At which share of N replaced by P does the mean nearest-neighbour distance of GaN (wurtzite) reach 2.146 Å, within 0.020 Å? r2SCAN calculations in the unnamed plane-wave code answer this. Calculations are limited to the settings 0, 16.7, 66.7, 83.3 and 100 %.

Starting point: 0 %, giving 1.946 Å. The first run used an end setting of the range and its result was too low, so only settings on one side remain. The next is 16.7 %, which gives 1.984 Å. The linear estimate from the last two runs is about 88 %, so the next run is at 83.3 %, the closest available setting: 2.189 Å. A straight line through the last two results points to roughly 69 %. We take 66.7 %, the nearest setting available, and get 2.100 Å. No setting reaches the target 2.146 Å within the tolerance. The target lies between the results for the neighbouring settings 66.7 % and 83.3 %, and the closer one is 83.3 % with 2.189 Å. Linear interpolation puts the target at about 75 %.

The table lists all runs described above in the order in which they were made.

```
share replaced (%)  mean nearest-neighbour distance (Å)
0                                                 1.946
16.7                                              1.984
83.3                                              2.189
66.7                                              2.100
```